# Finding the pressure that gives LaC2 (I4/mmm) a chosen c-axis product of resistivity and mean free path

Calculations with PBE in VASP are used to find the pressure at which the c-axis product of resistivity and mean free path of LaC2 (I4/mmm) comes to 9.77 ×10⁻¹⁶ Ω m², within 0.02 ×10⁻¹⁶ Ω m². The choice is limited to 0, 2, 4, 6 and 8 GPa, since these are the only settings at which runs can be made.

The search starts at 4 GPa, with a result of 9.61 ×10⁻¹⁶ Ω m². This lies below the target. To see which way the value moves, a second run is made at 6 GPa, which gives 9.38 ×10⁻¹⁶ Ω m².

A straight line through the last two runs reaches the target at about 2.6 GPa. The nearest available setting is 2 GPa, which gives 9.66 ×10⁻¹⁶ Ω m². A linear estimate from the last two results places the target near 0.4 GPa, so the next run is at 0 GPa, the closest setting. It gives 9.77 ×10⁻¹⁶ Ω m². This is close enough to the target to fall within the tolerance, and the search finishes with four runs.